Which of the crystals of space group I4/mmm has the Young's modulus I want?

I had 12 crystals of space group I4/mmm and wanted one with a Young's modulus of 338 GPa, give or take 10 GPa. Using PET-OMat-S in UPET 0.3.1, I calculated the Young's modulus for one candidate after another. Here is the mean nearest-neighbour distance of each candidate, as found in earlier calculations.

<table>
<tr><th>candidate</th><th>mean nearest-neighbour distance (Å)</th></tr>
<tr><td>ZrHf4C5</td><td>2.32</td></tr>
<tr><td>Al2Ni5Pt</td><td>2.55</td></tr>
<tr><td>Fe3Co2</td><td>2.46</td></tr>
<tr><td>ThAl8Fe4</td><td>2.61</td></tr>
<tr><td>Ti2TaNbAl4Ru8</td><td>2.65</td></tr>
<tr><td>ZrFe2Ge2</td><td>2.45</td></tr>
<tr><td>Th2BiN2</td><td>2.62</td></tr>
<tr><td>Hf2TiVN4</td><td>2.19</td></tr>
<tr><td>ZrFe2Sn2</td><td>2.71</td></tr>
<tr><td>Mn2NiPd</td><td>2.63</td></tr>
<tr><td>ThFe2Si2</td><td>2.46</td></tr>
<tr><td>SnPb4Se5</td><td>3.07</td></tr>
</table>

To pick the next candidate, I leaned on a pattern seen in earlier results for crystals of space group I4/mmm: where the mean nearest-neighbour distance is larger, the Young's modulus is mostly lower. The search opens with ZrFe2Ge2, whose Young's modulus turns out to be 137 GPa. Falling short of the target, I turned to a crystal with a smaller mean nearest-neighbour distance, Hf2TiVN4 at 2.19 Å. It gives 332 GPa. This is the crystal I was looking for, and the search ends after two runs.